Which of 10 crystals of space group C2/m has a minimum direct gap of 0.72 eV, within 0.09 eV? Candidates are calculated one by one with r2SCAN in VASP. All structures were relaxed with PBE before these calculations.

The table lists the known mean atomic mass of each candidate.

\begin{tabular}{lr}
\hline
candidate & mean atomic mass (u) \\
\hline
Sc2GaN3 & 33.6 \\
Sb4Te5Se & 120.4 \\
SiGe4SnN8 & 39.2 \\
YSc5N6 & 33.1 \\
TiGe3O8 & 32.8 \\
NaAuO2 & 63.0 \\
YAl3O6 & 26.6 \\
Sc4InN5 & 36.5 \\
ZrTiZn2O6 & 36.6 \\
Cd2SeS & 84.0 \\
\hline
\end{tabular}

The choice follows a trend seen before in crystals of space group C2/m. A higher mean atomic mass there mostly means a smaller minimum direct gap.

1. Starting with NaAuO2, the minimum direct gap comes out as 1.83 eV.
2. This is too high, so a crystal with a higher mean atomic mass comes next: Cd2SeS, whose mean atomic mass is 84.0 u. It gives 0.78 eV.

Target met. This crystal ends the search after two runs.